Here the target is an electron affinity of 2.7 eV, within 0.1 eV. There are 12 single layers that contain iodine to choose from. We work through them one at a time with r2SCAN+D3(BJ) in GPAW. From earlier calculations we have the band gap of all candidates. The table lists them.

```
candidate  band gap (eV)
CaI2                 4.4
PbI2                 3.0
MgI2                 4.3
Mg3ICl5              5.9
CdI2                 2.9
BiIO                 1.9
HgI2                 2.3
BiI3                 2.9
Mg4I5Br3             4.4
LiAuI4               1.1
SbI3                 2.5
SbAsI6               2.3
```

Earlier work on single layers that contain iodine helps here. In those crystals, the electron affinity mostly falls as the band gap rises. So we pick candidates accordingly.

The first candidate is SbI3. Its electron affinity comes out at 3.9 eV. That is too high. So we pick a crystal with a larger band gap: CaI2, whose band gap is 4.4 eV. It gives 2.7 eV. The search ends here. This crystal is the one.